The task is to find the biaxial strain in the (001) plane at which the in-plane stress of RuO2 (rutile) reaches −6.914 GPa, within 1.000 GPa. We answer this with PBEsol calculations in the unnamed plane-wave code. In this workflow the setting can take the values -3, -1.5, +1.5 and +3 % and nothing in between.

Our first setting is +1.5 %. The result is 5.868 GPa. The next run uses −3 %. It was chosen because the value so far is too high and because more stretching needs more tensile stress. The result is −14.524 GPa. The linear estimate from the last two runs is about −1.3 %, so the next run is at −1.5 %, the nearest available setting. It gives −6.718 GPa. Since this is close enough to −6.914 GPa, within the tolerance, no further runs are needed. The search took three runs in total.